Calculations with PBEsol in CP2K 2026.2 are run on 8 crystals that contain iodine, one after the other, until one has an elastic constant C44 of 8.6 GPa within 0.6 GPa. Earlier calculations provide the mean nearest-neighbour distance for all candidates. They are listed here.

```
candidate         structure  mean nearest-neighbour distance (Å)
K3IBr2                P-6m2                               3.3462
CsKIBr                 P4mm                               3.4201
CsLiI2                P-3m1                               3.2720
Tl3IBr2               P-6m2                               3.3204
CsPbI3     cubic perovskite                               3.4169
CuI             zinc blende                               2.5885
In3IBr2               P-6m2                               3.2815
RbIO3                   R3m                               2.1338
```

The choice is guided by earlier results for crystals that contain iodine. In these, the elastic constant C44 is mostly lower where the mean nearest-neighbour distance is larger. CsLiI2 is calculated first. The elastic constant C44 is 10.6 GPa. To bring the value down, a crystal with a larger mean nearest-neighbour distance is chosen. This is CsPbI3 (3.4169 Å), which gives 3.4 GPa. A linear estimate from the last two results gives a mean nearest-neighbour distance of about 3.3122 Å. The closest remaining candidate is Tl3IBr2 (3.3204 Å), which gives 12.0 GPa. From a straight line through the last two points, the target lies near a mean nearest-neighbour distance of 3.3586 Å. We take K3IBr2, at 3.3462 Å, and get 8.4 GPa. This crystal matches the target. No further candidates are needed.